Searching crystals that contain aluminium for a target band gap

The task is to identify which of 8 crystals that contain aluminium reaches a band gap of 1.1 eV within 0.1 eV. Calculations with LDA in the unnamed code treat one candidate at a time.

Earlier calculations give the volume per atom of each candidate, listed in the following table.

```
candidate     structure  volume per atom (Å³)
AlBiTeO2           I4mm                  17.2
ScAlGa2O6            Cm                  10.4
AlN         zinc blende                  10.2
AlP         zinc blende                  20.1
AlAs        zinc blende                  22.3
AlB3P4            P-43m                  13.4
LaHfAlPbO6        F-43m                  11.9
AlInP2            P-4m2                  22.2
```

For crystals that contain aluminium, earlier results indicate that the volume per atom and the band gap mostly move in opposite directions: a larger volume per atom tends to accompany a smaller value of band gap. The choice of candidates follows this. For AlBiTeO2, the first candidate, the calculation gives 0.0 eV. Because the result is too low, LaHfAlPbO6 is calculated next. Its volume per atom of 11.9 Å³ is smaller, and it yields 3.1 eV. A straight line through the previous two results reaches the target at a volume per atom of about 15.3 Å³. Calculating AlB3P4, the closest remaining candidate at 13.4 Å³, gives 0.8 eV. After three runs, the search is closed without a result. The rule used to guide it, combined with the values found, requires a volume per atom between 11.9 Å³ and 13.4 Å³, and none of the candidates not yet tried lies in that range. Of the crystals computed, AlB3P4 came closest, with 0.8 eV.